We search for the biaxial strain in the (001) plane that brings the mean nearest-neighbour distance of Pb4TeSe2S (C2/m) to 3.0817 Å, with a tolerance of 0.0010 Å. Each run uses r2SCAN in VASP 6.6.1. Only the settings -1.5, -0.75, 0, +0.75 and +1.5 % are available for runs.

At 0 %, the first calculation yields 3.0719 Å. So far the result is too low. We know that stretching a crystal usually moves its atoms apart. This points to +1.5 % as the next setting, which gives 3.0820 Å. This meets the target of 3.0817 Å within the tolerance, and the search stops.